To find the biaxial strain in the (001) plane at which BaMnAsCl (Cm) has a maximum atomic spin moment of 4.120 μB (within 0.005 μB), I ran vdW-DF-C09 calculations in SIESTA 5.4.2. Only 0, +1.2, +2.4 and +3.6 % are available as settings for the runs.

I started at +3.6 %, which gives 4.216 μB.

The opening run was at the limit of the settings and gave too high a value. All other settings are therefore on the same side, and +1.2 % came next. It returned 4.153 μB.

Drawing a straight line through the last two results gives roughly -0.1 %. The next run is at 0 %, the nearest available setting, and gives 4.119 μB.

That result is within the tolerance of the target, which ends the search.